Using PET-OMAD-S in UPET, we calculate the Debye temperature of 9 crystals that contain magnesium one at a time until one lies within 20.00 K of 173.14 K. The mean atomic mass of every candidate is already known and is listed below.

<table>
<tr><th>candidate</th><th>mean atomic mass (u)</th></tr>
<tr><td>MgCu2 (cubic Laves)</td><td>50</td></tr>
<tr><td>MgPbTeSe (R3m)</td><td>110</td></tr>
<tr><td>SrMg2InSn (I4mm)</td><td>74</td></tr>
<tr><td>MgIn4CdTe8 (F-43m)</td><td>115</td></tr>
<tr><td>Mg2SiGeN4 (P2_1)</td><td>26</td></tr>
<tr><td>MgSe (zinc blende)</td><td>52</td></tr>
<tr><td>MgZnSe2 (Cm)</td><td>62</td></tr>
<tr><td>MgS (rock salt)</td><td>28</td></tr>
<tr><td>Mg2TiSnO6 (R3)</td><td>31</td></tr>
</table>

Earlier results for crystals that contain magnesium suggest a rule. Those with a higher mean atomic mass mostly show a lower Debye temperature, and this steers the choice. We start with MgS and obtain a Debye temperature of 568.84 K. The value is too high. SrMg2InSn, with a higher mean atomic mass of 74 u, comes next and gives 241.81 K. Since the value is above the target, the next choice is MgPbTeSe, whose mean atomic mass is higher at 110 u. The result is 212.90 K. The result exceeds the target. We pick a crystal with a higher mean atomic mass, MgIn4CdTe8 at 115 u, and obtain 148.42 K. This search ends after four runs with no match for the target of 173.14 K. By the search rule, the mean atomic mass of the wanted crystal should lie between 110 u and 115 u. No candidate left on the list has a mean atomic mass there. The best result so far was that of MgIn4CdTe8, at 148.42 K.